## Reaching a wanted density in In2Se2S (P3m1): a scan of the pressure

Calculations with PBE+D4 in CP2K 2026.2 are used to find the pressure at which In2Se2S (P3m1) has a density of 5.642 g/cm³, to within 0.030 g/cm³. At settings other than 0, 1.5, 3 and 6 GPa, no runs could be done.

Starting at 1.5 GPa gives a value of 5.852 g/cm³. Up to this point the value was too high. It is known that pressure raises the density, so the search moved to 0 GPa and obtained 5.645 g/cm³. This meets the target within the tolerance, which ended the search.